# Selection of crystals that contain phosphorus by longitudinal speed of sound

Among 12 crystals that contain phosphorus, a crystal with a longitudinal speed of sound of 8.1 km/s within 0.1 km/s is sought. The longitudinal speed of sound is obtained for one candidate after another from PET-OMAD-S calculations in UPET 0.3.1. For each candidate, the mean nearest-neighbour distance is already known from previous calculations and is listed below.

| candidate | mean nearest-neighbour distance (Å) |
|---|---|
| MoPN3 (Amm2) | 1.710 |
| AlIn2Bi2P (I-4m2) | 2.668 |
| Al2In2Sb3P (R3m) | 2.610 |
| BaLiP (P6_3/mmc) | 2.843 |
| Ga4In2As3P3 (Cm) | 2.425 |
| In2Pt8P (P4/mmm) | 2.629 |
| TaNbP2 (P4/mmm) | 2.511 |
| Ta2ReMoP4 (Pmm2) | 2.455 |
| Al3GaSb3P (Pm) | 2.516 |
| Ga6AsP5 (Cm) | 2.359 |
| La4PTe3 (Pm-3m) | 3.147 |
| InCdPS (R3m) | 2.524 |

Previous results for crystals that contain phosphorus suggest that a larger mean nearest-neighbour distance is mostly accompanied by a lower longitudinal speed of sound. The next candidate is chosen on this basis.

For Al3GaSb3P, the first candidate, the calculated longitudinal speed of sound is 4.7 km/s. To raise the result, the next crystal has a smaller mean nearest-neighbour distance: MoPN3, at 1.710 Å. Its calculation gives 8.2 km/s. This is the crystal that was sought, and the search ends.